Task: among 12 crystals of space group R3, find one with a band gap of 1.2 eV, within 0.2 eV. Each candidate is calculated separately with MS2 in VASP 6.6.1. Structures were not relaxed with the method used here but earlier, with PBEsol. The following table gives the mean atomic mass, which is known in advance for all candidates:

| candidate | mean atomic mass (u) |
|---|---|
| ScAlGa2O6 | 30.74 |
| Li2NbVO6 | 25.37 |
| Zn2GeSnO6 | 41.81 |
| Y2ScAlO6 | 34.57 |
| Os4Si3Ge | 114.73 |
| Ta3V3GaGe | 104.75 |
| Sc2AlGaO6 | 28.26 |
| Mg2ZrTiO6 | 28.37 |
| Zr3Hf3C2N2 | 86.12 |
| V2InTlO6 | 51.71 |
| Fe4Si3Ge | 47.53 |
| NaLiTaNbO6 | 39.98 |

To pick the next candidate, we use a trend seen in earlier results for crystals of space group R3: a higher mean atomic mass mostly comes with a smaller band gap. As a first candidate, Y2ScAlO6 gives 4.9 eV. The result is too high, so the search moves to a higher mean atomic mass. For Zr3Hf3C2N2, with 86.12 u, the value is 0.0 eV. The result is too low, so the search moves to a lower mean atomic mass. For V2InTlO6, with 51.71 u, the value is 2.6 eV. The search ends here with no crystal found. The results and the guiding rule indicate that reaching the target of 1.2 eV would need a mean atomic mass between 51.71 u and 86.12 u. None of the remaining candidates has a mean atomic mass in that interval. Closest was Zr3Hf3C2N2, at 0.0 eV.